Which biaxial strain in the (0001) plane gives Nb2Mo2Se3S5 (P3m1) the volume per atom I wanted

I searched for the biaxial strain in the (0001) plane at which the volume per atom of Nb2Mo2Se3S5 (P3m1) comes to 19.940 Å³, with a tolerance of 0.050 Å³, running r2SCAN+D3(BJ) in VASP. Keep in mind that I can only compute at 0, +0.8, +1.6 and +2.4 %.

My first run was at 0 %, which gives 19.554 Å³.

At this point the value is too low. Since stretching a crystal usually gives it more volume, I moved to +1.6 %, which gave 20.083 Å³.

From a linear estimate on the last two runs, the target should be at about +1.17 %. I went with +0.8 %, the nearest option, and it gives 19.820 Å³.

I ended up bracketing 19.940 Å³ between +0.8 % and +1.6 %. These are adjacent settings and neither gets within the tolerance. Of the two, +0.8 % comes closest at 19.820 Å³, and linear interpolation puts the target at about +1.17 %.